For SnPb4Se2S3 (I4/mmm), the question is which pressure gives a volume per atom of 25.0 Å³ within 0.1 Å³. Each run is an AM05 calculation in VASP. Calculations are available only at 0, 1, 2 and 4 GPa.

The first run, at 0 GPa, gives 26.7 Å³. So far the value is too high. It is known that pressure lowers the volume per atom. Accordingly 1 GPa is tried next and yields 26.2 Å³. The last two results, joined by a straight line, point to about 3.4 GPa. At 4 GPa, the nearest setting, the result is 25.0 Å³. This satisfies the tolerance. No more settings are tried.